Which of 9 films with (110) faces has a minimum direct gap of 4.07 eV, within 0.10 eV? We calculate the minimum direct gap for one candidate at a time, with r2SCAN in the unnamed plane-wave code. Here is the mean nearest-neighbour distance of each candidate, as found in earlier calculations.

| candidate | crystal structure | film | mean nearest-neighbour distance (Å) |
|---|---|---|---|
| ThCl4(110) | I4_1/amd | 17.9 Å | 2.7051 |
| SnPbO3(110) | Cmcm | 9.3 Å | 2.0905 |
| LaNbO4(110) | C2/c | 4.9 Å | 1.9186 |
| NbRuSb(110) | half-Heusler | 8.7 Å | 2.5433 |
| Rb2Se(110) | antifluorite | 11.5 Å | 3.4054 |
| ZnCN2(110) | I-42d | 15.5 Å | 1.4007 |
| In2GeTe(110) | I-42d | 4.5 Å | 2.6782 |
| Cd2SeS(110) | P4/mmm | 11.0 Å | 2.7062 |
| Li2S(110) | antifluorite | 8.1 Å | 2.3996 |

Among films with (110) faces, a larger mean nearest-neighbour distance mostly goes with a smaller minimum direct gap, according to earlier results. This helps us choose. We start with Rb2Se(110). Its minimum direct gap comes out as 2.08 eV. The result is below the target, so we move to a smaller mean nearest-neighbour distance. The crystal ThCl4(110), at 2.7051 Å, gives 4.09 eV. This is the crystal we were looking for.